From a set of 12 crystals of two elements, a crystal with a minimum direct gap of 3.1 eV is sought, with a tolerance of 0.1 eV. The minimum direct gap is computed for one candidate at a time using PBE in SIESTA 5.4.2. The crystal structures used in these calculations had previously been relaxed with r2SCAN.

For all candidates, the mean atomic mass is available in advance. The values are as follows.

```
candidate,mean atomic mass (u)
Ta2O5 (I4/mmm),63.1
YN (rock salt),51.5
MgO (zinc blende),20.2
ZrO2 (Pca2_1),41.1
SnC (wurtzite),65.4
TlBr (Cmcm),142.1
Sc2O3 (R-3c),27.6
AlAs (zinc blende),51.0
Al2O3 (R3m),20.4
SnC (P3m1),65.4
Ta2O5 (Pmm2),63.1
Cs2S3 (Cmc2_1),72.4
```

In earlier results for crystals of two elements, those with a higher mean atomic mass have mostly shown a smaller minimum direct gap. The search makes use of this relation when selecting candidates. For AlAs, the first crystal considered, the calculation gives 2.1 eV. Being below the target, this result points to a crystal with a lower mean atomic mass. Sc2O3, whose mean atomic mass is 27.6 u, gives 4.3 eV. From the last two results, a linear estimate indicates a mean atomic mass of approximately 40.4 u. The next candidate is therefore ZrO2 (41.1 u), with the result 3.9 eV. No candidate remains to be evaluated within the expected interval. The results obtained and the selection rule place the mean atomic mass of the wanted crystal between 41.1 u and 51.0 u, and no untried candidate lies there. The nearest value found was 3.9 eV, for ZrO2.